# Search among crystals of space group R-3c for a given density

Target: a density of 6.24 g/cm³ within 0.30 g/cm³. Candidates: 16 crystals of space group R-3c. Calculations: PBE, VASP, one at a time.

The mean atomic mass of each candidate is already known:

```
candidate	mean atomic mass (u)
Si2C3	18.44
Sr3Si2	63.81
InRu3	104.51
Na3I2	64.55
NaSnS3	47.58
Hf2Br3	119.34
Zr2B3	42.98
Na3SF	24.01
Cd2Te3	121.52
Mg3H2	14.99
Be3P	14.50
Ca2Sb3	89.09
Rb3H2	51.68
SiS3	31.07
Sn3H2	71.63
CaPtS3	66.27
```

For crystals of space group R-3c, earlier results indicate that mean atomic mass and density mostly rise together: a higher mean atomic mass usually means a higher density. The next candidate is picked on this basis.

First candidate: Rb3H2, with a density of 2.33 g/cm³. The result falls short of the target. Next: InRu3, whose mean atomic mass is higher (104.51 u). Result: 10.91 g/cm³. The linear estimate for the mean atomic mass is about 75.76 u, and of the remaining candidates Sn3H2 comes nearest, with 71.63 u. It gives 5.99 g/cm³. The result matches the target 6.24 g/cm³, so this is the crystal looked for. The search stops after three runs.